The aim is the biaxial strain in the (001) plane at which BaSrHf2O6 (P4/mmm) has a volume per atom of 14.43 Å³, to within 0.03 Å³. Calculations use PBE in Quantum ESPRESSO 7.5. The choice is limited to -0.8, 0, +0.8 and +1.6 %, since calculations are possible at these settings and at no others.

At 0 %, the first calculation gives 14.60 Å³. It is known that stretching a crystal usually gives it more volume. Because the current value is too high, the next run used −0.8 % and obtained 14.42 Å³. This is within the tolerance. The search is complete after two runs. Interpolating between the runs places exactly 14.43 Å³ near −0.756 %.